Strain along [0001] under uniaxial stress needed for a chosen minimum direct gap in MgCdS2 (P3m1)

At which strain along [0001] under uniaxial stress does the minimum direct gap of MgCdS2 (P3m1) reach 1.949 eV, within 0.008 eV? Calculations with PBE+D3(BJ) in Quantum ESPRESSO are used to find out. The available settings are limited to -1.5, 0, +1.5 and +3 %.

At 0 %, the first result is 2.005 eV. Since the result is above the target and one run cannot show the way, the next run is at +1.5 %. It comes out at 1.952 eV. Close enough to 1.949 eV, so no further runs are needed.